**Search over biaxial strain in the (001) plane for a specified strain normal to the plane of NiPt3Si4 (Pmc2_1)**

The aim is to find the biaxial strain in the (001) plane that brings the strain normal to the plane of NiPt3Si4 (Pmc2_1) to -1.73 %, within a tolerance of 0.20 %. The calculations are carried out with SevenNet-l3i5 in SevenNet 0.13.0. Only the settings -1.5, -0.75, +0.75 and +1.5 % were available for the calculations.

The series began at -1.5 %, with a result of 1.90 %.

The present result is too high, and because a crystal that is stretched in a plane usually gets thinner across it, the appropriate side of the range is clear. The next run, at +0.75 %, returned -0.85 %.

A straight line through the last two runs reaches the target at about +1.47 %. The nearest available setting, +1.5 %, gave -1.67 %.

The result agrees with the target of -1.73 % within the tolerance, so no further runs are needed. The search took three runs.